Among 10 crystals of two elements, we looked for a crystal with a volume per atom of 15.3 Å³, within 0.7 Å³. Each candidate was calculated separately with PBE in the unnamed plane-wave code.

The table below gives the mean atomic mass of every candidate, which was known beforehand.

| candidate | structure | mean atomic mass (u) |
|---|---|---|
| VO2 | rutile | 27.65 |
| Cd3O2 | P-3m1 | 73.85 |
| Ta5C | P4/mmm | 152.79 |
| FeGe | rock salt | 64.24 |
| Ba3Si | Cu3Au type | 110.02 |
| MnGa3 | Fm-3m | 66.03 |
| AgSi | R-3m | 67.98 |
| GeSn2 | I4/mmm | 103.35 |
| BeSe5 | P6/mmm | 67.31 |
| Bi2S | P6/mmm | 150.01 |

The choice of the next candidate followed earlier results for crystals of two elements, in which a higher mean atomic mass was mostly accompanied by a larger volume per atom. First, Bi2S was calculated, giving a volume per atom of 30.5 Å³. That was too high, so a crystal with a lower mean atomic mass came next: Cd3O2, whose mean atomic mass was 73.85 u. It gave 15.7 Å³. With this result close enough to 15.3 Å³, the search among the crystals was complete.